# Search over pressure for a given volume per atom in LiNb2AlO6 (Pmm2)

Calculations with MACE-MPA-0 in MACE 0.3.16 serve to determine the pressure at which LiNb2AlO6 (Pmm2) reaches a volume per atom of 11.246 Å³, within 0.040 Å³. Calculations can be carried out only at the following settings: 0, 2, 4, 6 and 8 GPa.

At 4 GPa, the first run gives 11.715 Å³. So far the result is too high, and pressure lowers the volume per atom. This points to 6 GPa as the next setting, which yields 11.485 Å³. From a linear estimate through the last two runs, the target lies near 8.1 GPa. The run at 8 GPa, the closest available, gives 11.266 Å³. The search is complete, since this value is within the tolerance.